We looked for a crystal with a volume per atom of 20.93 Å³, within 0.30 Å³, among 10 crystals that contain sulfur. Each candidate was calculated in turn with MACE-MPA-0 in MACE 0.3.16.

For every candidate, the mean atomic mass had been known beforehand. The values are given below.

```json
[
  {"candidate": "Na4OsSN2 (P4/mmm)", "mean atomic mass (u)": 42.8},
  {"candidate": "InAgS2 (R-3m)", "mean atomic mass (u)": 71.7},
  {"candidate": "Ge2SnS3 (C2/m)", "mean atomic mass (u)": 60.0},
  {"candidate": "MgCdSeS (P3m1)", "mean atomic mass (u)": 61.9},
  {"candidate": "CuS (P4_2/mmc)", "mean atomic mass (u)": 47.8},
  {"candidate": "Ga2HgS4 (I-4)", "mean atomic mass (u)": 66.9},
  {"candidate": "MgPb7S8 (P2/m)", "mean atomic mass (u)": 108.2},
  {"candidate": "LiGaSeS (P3m1)", "mean atomic mass (u)": 46.9},
  {"candidate": "In2NiS4 (spinel)", "mean atomic mass (u)": 59.5},
  {"candidate": "Zn5Se2S3 (Imm2)", "mean atomic mass (u)": 58.1}
]
```

In choosing among the candidates, use was made of earlier results for crystals that contain sulfur: those with a higher mean atomic mass had mostly shown a larger volume per atom.

The first candidate was Ga2HgS4, whose volume per atom came out at 23.90 Å³. This was too high, so a crystal with a lower mean atomic mass was taken next: CuS, whose mean atomic mass was 47.8 u. It gave 18.03 Å³. A linear estimate from the last two results placed the target near a mean atomic mass of 57.2 u. The closest remaining candidate was Zn5Se2S3, with 58.1 u, which gave 19.03 Å³. This was too low, so a crystal with a higher mean atomic mass was taken next: MgCdSeS, whose mean atomic mass was 61.9 u. It gave 26.70 Å³. The value lay above the target. The next candidate therefore had a lower mean atomic mass: In2NiS4, with 59.5 u, which gave 20.73 Å³. This crystal matched the target, and the search was complete after five runs.